**Finding a crystal with a given formation energy among crystals that contain zinc**

The aim was to find, among 8 crystals that contain zinc, one whose formation energy is -0.2919 eV/atom to within 0.0700 eV/atom, calculating candidates one after another with revPBE+D3(BJ) in VASP 6.6.1. Earlier calculations provide the mean nearest-neighbour distance for the candidates, as summarised in the table.

```
candidate  structure  mean nearest-neighbour distance (Å)
ZnHgTeS          R3m                               2.4516
MgZnO2          R-3m                               2.1094
MgZnO2        Pmn2_1                               1.9748
MgZn5O6         P3m1                               1.9855
MgZnO2          P3m1                               1.9782
CaZn5O6         P3m1                               2.0044
MgZnAgSn       F-43m                               2.9021
Cu2ZnSnS4      I-42m                               2.2984
```

The choice is guided by earlier results for crystals that contain zinc, in which a larger mean nearest-neighbour distance mostly came with a higher formation energy. Starting with MgZnO2 (Pmn2_1), we obtain -2.0109 eV/atom. The value is below the target, and the next candidate therefore has a larger mean nearest-neighbour distance. For ZnHgTeS, with 2.4516 Å, the result is -0.3080 eV/atom. This lies within the tolerance around the target of -0.2919 eV/atom, so this crystal is the one sought, found after two runs.